# MnCdTe2 (Cm): setting the mean nearest-neighbour distance by means of the strain along [100] under uniaxial stress

A search was made for the strain along [100] under uniaxial stress at which the mean nearest-neighbour distance of MnCdTe2 (Cm) equals 2.692 Å to within 0.001 Å, using PBEsol as implemented in GPAW. Calculations are available only at -1.5, 0, +1.5 and +3 %, so the search is confined to these settings.

The search begins at 0 %, where the value is 2.697 Å. It is known that stretching a crystal usually moves its atoms apart. As the result so far was too high, the search continued with −1.5 %, yielding 2.692 Å. That result falls within the tolerance, which brought the search to an end.